Calculations with HSEsol in VASP are used, one candidate at a time, to find which of 15 crystals that contain selenium reaches a band gap of 1.22 eV, allowing 0.10 eV. Before these calculations, each structure was relaxed with PBEsol. The following table lists the candidates with the mean atomic mass of each, taken as known.

```
candidate      structure  mean atomic mass (u)
MgHg2SeS2           P3m1                 94.76
IrSbSe            Pca2_1                130.98
YInSeS               R3m                 78.69
HgPb3Te3Se          Amm2                160.50
Zn6Te3SeS2          P31m                 76.51
Hg2TeSe             P3m1                151.94
Li2Se       antifluorite                 30.95
Cd5TeSe2S2         I-4m2                 91.17
ScTlSe2             R-3m                101.82
BeSe         zinc blende                 43.99
CdSe2               Pa-3                 90.12
Mg2CrSeO8           Amm2                 25.63
Cd2SeS             P-4m2                 83.96
WSe3              P6/mmm                105.19
Ge4SnTe4Se           R3m                 99.86
```

The choice is guided by earlier results for crystals that contain selenium, in which the band gap mostly falls as the mean atomic mass rises.

1. The first candidate is Hg2TeSe, with a calculated band gap of 0.00 eV.
2. The value is too low, which points to a lower mean atomic mass. The next choice, ScTlSe2 at 101.82 u, yields 1.06 eV.
3. Following a straight line through the last two results, the target should lie at a mean atomic mass of about 94.25 u. The nearest candidate still available is MgHg2SeS2, with 94.76 u, and it gives 0.68 eV.
4. With MgHg2SeS2 the value went the wrong way, despite what the mean atomic mass suggested, so more than the mean atomic mass is at work here. Further candidates follow. As the result is too low, the search moves to a lower mean atomic mass and takes YInSeS (78.69 u), which comes out at 1.11 eV.
5. By a linear estimate from the last two results, the target corresponds to a mean atomic mass near 74.58 u. The closest remaining candidate is Zn6Te3SeS2 (76.51 u), which yields 1.25 eV.

The value is close enough to the target of 1.22 eV, so the search ends with this crystal.